The goal is the pressure that brings the mean nearest-neighbour distance of Li5Cl2F3 (R-3m) to 2.15 Å, with a tolerance of 0.01 Å. The runs use PET-OMAD-S+D3(BJ) in UPET 0.3.1. The search is limited to the settings 0, 1.5, 3 and 6 GPa.

We start at 0 GPa and obtain 2.17 Å. Because pressure usually brings the atoms closer together, a result that is too high points to 3 GPa as the next setting. That run gives 2.13 Å.

From a linear estimate on the last two points, the target lies at about 1.5 GPa. The run at the nearest setting, 1.5 GPa, gives 2.15 Å. This value falls within the tolerance, and the search concludes.